The aim is to find the biaxial strain in the (0001) plane at which the volume per atom of ZnGaPS (R3m) reaches 19.444 Å³, within 0.020 Å³. This is determined by a series of PBEsol calculations in VASP. Calculations are available only at the following settings: -1.5, -1, -0.5 and 0 %.

The first run, at 0 %, gives 19.721 Å³. So far the value is too high. It is known that stretching a crystal usually gives it more volume. The search therefore moves to −0.5 %, and the result is 19.577 Å³. Drawing a straight line through the two most recent points, one expects the target at roughly −0.96 %. The run at −1 %, the nearest available setting, gives 19.433 Å³. With this result inside the tolerance, the search is complete after three runs.